Matching a desired shear modulus within a set of crystals that contain lanthanum

We wish to identify which of 10 crystals that contain lanthanum comes within 2.00 GPa of a shear modulus of 21.77 GPa. Each candidate is calculated separately in MACE 0.3.16 with MACE-MPA-0.

Earlier calculations have already given the mean nearest-neighbour distance of every candidate. These values are collected in the following table.

| candidate | structure | mean nearest-neighbour distance (Å) |
|---|---|---|
| LaScRu2O6 | R3 | 2.10 |
| LaCeCl6 | P-6 | 2.93 |
| CaLa2SiO6 | R-3 | 1.98 |
| La2Cd3Pt3 | Amm2 | 2.92 |
| La2ZnSiO6 | R-3 | 1.97 |
| LaZn | CsCl type | 3.26 |
| LaYRu4P4 | C2/m | 2.51 |
| La2PN | P4/mmm | 2.85 |
| La8Se3S5O4 | P1 | 2.62 |
| La3In | Cu3Au type | 3.59 |

To choose among the candidates, we can draw on earlier results for crystals that contain lanthanum. In these, crystals with a larger mean nearest-neighbour distance mostly have a lower shear modulus.

We begin with La2ZnSiO6. Its shear modulus comes out as 70.55 GPa.

The result exceeds the target. Following the rule of thumb, we move to a larger mean nearest-neighbour distance and calculate LaZn, whose mean nearest-neighbour distance is 3.26 Å. The result is 21.90 GPa.

With this result we have found the crystal we were looking for, and no further candidates need to be examined.